Search across 12 crystals that contain nitrogen. Target density: 6.4 g/cm³ ± 0.3 g/cm³. Each candidate is run with MACE-MPA-0 in MACE 0.3.16. Mean atomic mass is already known for all candidates:

```
candidate	mean atomic mass (u)
SiGe3N4O2 (P1)	33.4
MgVN2 (P3m1)	25.8
TiNb4CN4 (P3m1)	48.8
ScGaIn2N4 (P3m1)	50.0
ScAl6Ga4InN12 (P1)	32.0
In3Au3Sb2N2 (P4mm)	120.7
YIn3N4 (R-3m)	61.2
NbCrN2 (P3m1)	43.2
Cr3SnN (Pm-3m)	57.7
ZrWN (P3m1)	96.4
ZrHfN2O (I4mm)	62.7
Ta3CN2 (P-6m2)	97.1
```

For crystals that contain nitrogen, a higher mean atomic mass has mostly gone with a higher density in earlier results. That trend steers the selection.

In3Au3Sb2N2 is run first and gives 9.4 g/cm³.

This is too high, so a crystal with a lower mean atomic mass comes next: ZrWN, whose mean atomic mass is 96.4 u. It gives 11.6 g/cm³.

The result for ZrWN moved away from the target, against the rule of thumb. Mean atomic mass is not all that counts. Result too high. Next candidate TiNb4CN4, mean atomic mass 48.8 u, lower than before. Result 7.5 g/cm³.

From a linear estimate, the target lies at a mean atomic mass of about 36.0 u. SiGe3N4O2 has 33.4 u and yields 4.0 g/cm³.

Straight-line estimate for mean atomic mass: 44.0 u. Of the remaining crystals, NbCrN2 (43.2 u) comes closest. Result 6.3 g/cm³.

The result is close enough to 6.4 g/cm³, so this crystal is the one. Search finished.